# Solution: choosing one of the crystals of space group P-4m2 by its band gap

I search 12 crystals of space group P-4m2 for a band gap of 2.2 eV, allowing 0.1 eV. One candidate at a time, I compute the band gap with HSE06 in the unnamed plane-wave code. The geometries come from a prior relaxation with PBE.

For every candidate the mean atomic mass is known beforehand:

| candidate | mean atomic mass (u) |
|---|---|
| Zr2HfTiS8 | 55 |
| In6BiSb5 | 126 |
| Zr2HfTiSe8 | 87 |
| HgCdTe2 | 142 |
| Cd2TeSe | 108 |
| Zn2TeSe | 84 |
| GaInAsP | 73 |
| Al2GaTlSb4 | 102 |
| Al2AsP | 40 |
| MgMnSe2 | 59 |
| LaTaO4 | 64 |
| AlInB2Sb4 | 81 |

In earlier results for crystals of space group P-4m2, the band gap is mostly smaller when the mean atomic mass is higher. This tells me which candidate to try.

My first choice is Zr2HfTiS8, which gives 1.2 eV.

Too low. I move to a lower mean atomic mass and choose Al2AsP (40 u), which gives 2.1 eV.

This crystal is the answer, and I need no further candidates.